Among 10 crystals of space group I4/mmm, one with a longitudinal speed of sound of 7.8 km/s within 0.1 km/s is sought. PET-OMAD-S calculations in UPET 0.3.1 treat one candidate at a time.

Each candidate with its known mean atomic mass:

\begin{tabular}{lr}
\hline
candidate & mean atomic mass (u) \\
\hline
TiAl3 & 32.2 \\
LuCu2Si2 & 71.6 \\
NbGe2 & 79.4 \\
Sn4PbS5 & 84.2 \\
HfCo2Si2 & 70.5 \\
InPd3 & 108.5 \\
CaFe2As2 & 60.3 \\
Ca2ZnH6 & 16.8 \\
YSc2BN4 & 30.7 \\
Sc2AlC2 & 28.2 \\
\hline
\end{tabular}

Earlier results for crystals of space group I4/mmm show that those with a higher mean atomic mass mostly have a lower longitudinal speed of sound. This trend guides the choice of candidates, and it applies only to crystals of space group I4/mmm.

First candidate: Sc2AlC2, giving 8.6 km/s.

The next candidate, TiAl3, has a higher mean atomic mass of 32.2 u and gives 7.8 km/s.

The value lies within the tolerance, so this crystal is the answer to the search.